We are given 12 crystals of two elements and need one with a density of 8.82 g/cm³, to within 0.40 g/cm³. Candidates are calculated one by one using PBEsol in GPAW 26.7.0.

We start from the mean atomic mass, which is known for all candidates:

```
candidate   structure  mean atomic mass (u)
IrO2         I4_1/amd                  74.7
TaFe        CsCl type                 118.4
HfC            P6_3mc                  95.3
TiN           WC type                  30.9
Hf2Al3           Fdd2                  87.6
AgW              Cmmm                 145.9
CoNi3          I4/mmm                  58.8
LiNi        CsCl type                  32.8
ZrOs        CsCl type                 140.7
CoGe             Pnma                  65.8
GaP          wurtzite                  50.3
NbCd3      Cu3Au type                 107.5
```

For crystals of two elements, a higher mean atomic mass mostly goes with a higher density, as earlier results show. We use this to choose. The first candidate is IrO2, whose density comes out as 10.36 g/cm³. To bring the value down, CoGe is calculated (mean atomic mass 65.8 u, lower): 8.57 g/cm³. Since this crystal meets the target, the search is complete after two runs.